For SiO2 (P3_121), the aim is a volume per atom of 13.18 Å³, within 0.02 Å³, and the strain along [0001] under uniaxial stress needed for it is sought through calculations with PBEsol in VASP 6.6.1. Runs could be performed at 0, +1.2, +2.4 and +3.6 % and at no other settings.

Starting at 0 %, the value obtained is 12.90 Å³.

The value so far was too low. Since stretching a crystal usually gives it more volume, the next run moved to +2.4 %, which gave 13.19 Å³. That result is within the tolerance, and no further runs were needed.